## The biaxial strain in the (001) plane at which Li2Se (antifluorite) reaches a given minimum direct gap

For Li2Se (antifluorite), the question is which biaxial strain in the (001) plane brings the minimum direct gap to 4.37 eV, within 0.01 eV. Runs with HSE06@PBE in GPAW settle it. The structures used here are not relaxed with the present method but had been relaxed earlier with PBEsol. For this question the available settings are 0, +0.5, +1 and +1.5 %, and the answer must be drawn from among them.

The search starts at 0 %, where the calculation gives 4.42 eV. The first run used a setting at one end of the available range, and its value came out too high. Only the settings on one side of it therefore remain, and the next is +0.5 %, which gives 4.37 eV. This lies within the tolerance of the target, so the search ends after two runs.